The task is to find the thickness of a film with (10-10) faces at which Cs2ZrF6 (P-3m1) has a minimum direct gap of 6.84 eV. A deviation of 0.01 eV is allowed. Each run is a calculation with LDA, done in GPAW 26.7.0. Calculations are available only at 5.4, 10.7, 16.1 and 21.4 Å.

Start with 21.4 Å. The calculation returns 6.89 eV. The first run used a setting at one end of the range, and its value is too high. Only settings on one side remain. The next run uses 16.1 Å. It gives 6.88 eV. This is closer, but the target is not yet reached. We go further, to 10.7 Å. There we get 6.84 eV. This is within the tolerance, so the search ends.